Finding the right pressure for a target volume per atom of KScTi2O6 (Pmm2)

For KScTi2O6 (Pmm2), which pressure brings the volume per atom to 11.8 Å³, give or take 0.1 Å³? We find out by running PBEsol in VASP. Calculations can be done at 0, 5, 10 and 15 GPa and at no other settings.

Starting at 0 GPa, we obtain 12.3 Å³.

We are too high at the moment. Recall that pressure lowers the volume per atom. Following that, we try 10 GPa next, which gives 11.4 Å³.

A linear estimate from the last two points puts the target near 5.6 GPa, so we run at 5 GPa, the closest setting, and get 11.8 Å³.

This lands close enough to 11.8 Å³, and we stop.